At which strain along [0001] under uniaxial stress does the minimum direct gap of AlGaSbAs (R3m) come to 0.44 eV, within 0.01 eV? Calculations with PBEsol in VASP answer this. Only the settings -2, -1, 0, +1 and +2 % can be used for the calculations.

A first run at 0 % gives 0.38 eV. The result is too low. To see which way to move, a second run is made at −1 %, giving 0.42 eV. The direction was right, but the step was not large enough. A run further on, at −2 %, gives 0.44 eV. With this result inside the tolerance, the search for 0.44 eV is complete after three runs.